For ZrN (rock salt), which share of N replaced by C brings the lattice parameter a to 4.700 Å, give or take 0.005 Å? We find out by running SevenNet-0 in SevenNet. Calculations can be done at 0, 25, 50, 75 and 100 % and at no other settings.

We start at 25 % and get 4.645 Å. That is too low, and one run cannot tell us which way to go, so we try 75 % next. It gives 4.698 Å. This is within the tolerance, and no further runs are needed.